Looking for a density of 7.5 g/cm³ within 0.1 g/cm³ among 8 crystals that contain nickel, calculating one candidate at a time with PBE+D4 in VASP.

For guidance, the mean atomic mass of each candidate, already known:

```
candidate           mean atomic mass (u)
Ga3Ni2 (P-3m1)                        65
NiSi2 (fluorite)                      38
AlNi3 (Cu3Au type)                    51
FeNi3 (Cu3Au type)                    58
YNi2P2 (I4/mmm)                       54
Ni2Si (Pnma)                          48
Ni3Si (Cu3Au type)                    51
AlNi (CsCl type)                      43
```

Earlier results for crystals that contain nickel show that those with a higher mean atomic mass mostly have a higher density, which helps pick the next candidate.

1. The first run is FeNi3, giving 8.9 g/cm³.
2. Too high, so we chose Ni2Si, with a lower mean atomic mass of 48 u. It gives 7.5 g/cm³.

That matches 7.5 g/cm³ within the tolerance, so this is our crystal.